Finding the pressure that gives Co (hcp) a chosen lattice parameter c

At which pressure does the lattice parameter c of Co (hcp) come to 3.92 Å, within 0.01 Å? Calculations with PBEsol in VASP answer this. Runs are available only at the following settings: 0, 5, 10, 15 and 20 GPa.

At 20 GPa, the starting point, the result is 3.87 Å.

The value so far is too low. Since pressure usually shortens the lattice parameters, the next setting to try is 10 GPa, and it gives 3.91 Å. The result lies within the tolerance, and the search is finished.